The target is a maximum zone-centre phonon frequency without LO shift of 759.2 cm⁻¹ for ScAl5N6 (C2/m), within 1.0 cm⁻¹. The setting to vary is strain along [010] under uniaxial stress. Each run uses PBEsol in VASP 6.6.1. The settings at which a calculation may be performed are restricted to -2, -1, 0, +1 and +2 %.

The first result is 751.5 cm⁻¹. It comes from the run at 0 %.

This is too low. One run does not show which way to go. So the second run is at -2 %. It gives 767.8 cm⁻¹.

A linear estimate from the last two runs points to about -0.9 %. The run at -1 % is the nearest possible. Its value is 759.1 cm⁻¹.

The target is met within the tolerance. That ends the search after three runs.